## How to tune the transverse strain of Sc4Al3GaN8 (Pm) through the strain along [100] under uniaxial stress

Our goal is a transverse strain of -0.389 % for Sc4Al3GaN8 (Pm), within 0.040 %, and the setting we can change is the strain along [100] under uniaxial stress. We find it by running PET-OMAD-S calculations in UPET 0.3.1. We cannot choose any setting we like here. The only ones we can run are -2, -1, +1 and +2 %.

To start, we run the calculation at -2 %. It gives 0.445 %. At this point the result is too high. Here a basic fact helps us: a crystal that is stretched in one direction usually shrinks across it. Following it, we choose +1 % for the next run and obtain -0.202 %.

The last two runs define a straight line, and that line reaches the target near +1.9 %. The closest setting on offer is +2 %. It gives -0.395 %. This is close enough to the target of -0.389 %, so the search ends after three runs.